This section searches 11 crystals with the fluorite structure for a shear modulus of 63.6 GPa ± 4.0 GPa. Calculations use PBE in CP2K, one candidate at a time.

Table: mean nearest-neighbour distance per candidate, from earlier calculations.

```json
[
  {"candidate": "CeO2", "mean nearest-neighbour distance (Å)": 2.37},
  {"candidate": "PtSn2", "mean nearest-neighbour distance (Å)": 2.85},
  {"candidate": "LuH2", "mean nearest-neighbour distance (Å)": 2.17},
  {"candidate": "TiAl2", "mean nearest-neighbour distance (Å)": 2.69},
  {"candidate": "LaH2", "mean nearest-neighbour distance (Å)": 2.45},
  {"candidate": "ZrO2", "mean nearest-neighbour distance (Å)": 2.22},
  {"candidate": "SrH2", "mean nearest-neighbour distance (Å)": 2.55},
  {"candidate": "HfO2", "mean nearest-neighbour distance (Å)": 2.19},
  {"candidate": "ScH2", "mean nearest-neighbour distance (Å)": 2.06},
  {"candidate": "NiCu2", "mean nearest-neighbour distance (Å)": 2.38},
  {"candidate": "CaH2", "mean nearest-neighbour distance (Å)": 2.33}
]
```

Trend used for selection, valid for crystals with the fluorite structure: a larger mean nearest-neighbour distance usually goes with a lower shear modulus, according to earlier results. The first candidate is PtSn2. Its shear modulus is 24.9 GPa. The result falls short of the target. The next choice, SrH2, has a smaller mean nearest-neighbour distance of 2.55 Å and gives 25.8 GPa. Below target. A candidate with a smaller mean nearest-neighbour distance is taken: CaH2, mean nearest-neighbour distance = 2.33 Å, giving 32.2 GPa. Since the value is below the target, LuH2 is chosen for its smaller mean nearest-neighbour distance (2.17 Å). Result: 62.0 GPa. The crystal sought has been found, after four runs.